Matching a wanted bulk modulus within crystals of space group I4/mmm

Candidates: 10 crystals of space group I4/mmm. Target bulk modulus: 44.3 GPa, within 7.0 GPa. Method: PBE in CP2K 2026.2, one candidate at a time.

Known values of the volume per atom, from earlier calculations, are as follows:

| candidate | volume per atom (Å³) |
|---|---|
| Li3Ag | 17.04 |
| TaW2 | 16.62 |
| Al2Pt | 15.31 |
| Al2Ru | 13.98 |
| Sn | 28.66 |
| TiAl3 | 15.92 |
| SrLi2Si2 | 21.22 |
| MoSi2 | 13.60 |
| Ba2HfTe4 | 38.99 |
| WGe2 | 15.60 |

Earlier results cover crystals of space group I4/mmm. In these, the bulk modulus is mostly lower where the volume per atom is larger. The search uses this as a guide.

1. The first candidate is Al2Ru. Its bulk modulus comes out at 166.3 GPa.
2. The value lies above the target. A candidate with a larger volume per atom is needed. Sn, at 28.66 Å³, gives 44.7 GPa.

This is the crystal sought. The search ends after two runs.